## The transverse speed of sound across crystals that contain barium and the search for a desired value

There are 11 crystals that contain barium to choose from, and the aim is a transverse speed of sound of 2.50 km/s, within 0.10 km/s. Each candidate's transverse speed of sound is computed separately at the PBEsol level in the unnamed code. Earlier calculations give the mean nearest-neighbour distance of each candidate, as listed in the table below.

| candidate | mean nearest-neighbour distance (Å) |
|---|---|
| Ba2CaTi3O9 (Cmmm) | 2.11 |
| Ba2Ti3PbO9 (P-3m1) | 2.14 |
| BaSr5O6 (P-62m) | 2.52 |
| KBaTi2O6 (Fm-3m) | 2.14 |
| BaLi2GeSe4 (I-42m) | 2.54 |
| Ba3GaO (Pm-3m) | 2.90 |
| BaLiAgGeSe4 (I-4) | 2.55 |
| Ba2Mn2As2O (P6_3/mmc) | 2.46 |
| BaCd2Sb2 (P-3m1) | 2.99 |
| BaZr2PbO6 (Fm-3m) | 2.25 |
| Ba2HfSe4 (I4/mmm) | 2.75 |

The choice is guided by earlier results for crystals that contain barium, in which the transverse speed of sound is mostly lower where the mean nearest-neighbour distance is larger.

1. The first candidate is BaSr5O6, whose transverse speed of sound comes out at 2.83 km/s.
2. The value lies above the target, and BaLiAgGeSe4, whose mean nearest-neighbour distance of 2.55 Å is larger, is tried next. The result is 1.77 km/s.
3. As the result falls short of the target, the next candidate should have a smaller mean nearest-neighbour distance. BaLi2GeSe4, with 2.54 Å, yields 2.03 km/s.

The results so far, read alongside the rule that has steered the search, suggest that the desired crystal should have a mean nearest-neighbour distance between 2.52 Å and 2.54 Å. No untried candidate lies in this interval, so the search ends here after three runs, the closest result having been 2.83 km/s, for BaSr5O6.